Calculations with LAK in VASP 6.6.1 are made for one candidate at a time, to find which of 11 crystals of space group P-6m2 has a minimum direct gap of 3.23 eV within 0.09 eV.

Values of the formation energy, obtained in earlier calculations, are given for each candidate in the following table.

| candidate | formation energy (eV/atom) |
|---|---|
| CsZnP | -0.57 |
| SrSn2PbO6 | -1.82 |
| SrPt2PbO6 | -1.29 |
| KCdGeO3F | -1.70 |
| SrHf2PbO6 | -2.86 |
| KBaGeO3F | -2.38 |
| CsZnAs | -0.58 |
| KSrGeO3F | -2.39 |
| CsZnSb | -0.53 |
| SiGe | 0.05 |
| SrTi2PbO6 | -2.80 |

The choice is guided by earlier results for crystals of space group P-6m2, in which those with a higher formation energy mostly have a smaller minimum direct gap. As the first candidate, CsZnAs is calculated, and its minimum direct gap comes out as 0.81 eV. The value lies below the target. The next candidate, SrHf2PbO6, has a lower formation energy (-2.86 eV/atom) and yields 3.25 eV. This crystal matches the target of 3.23 eV, and the search is stopped.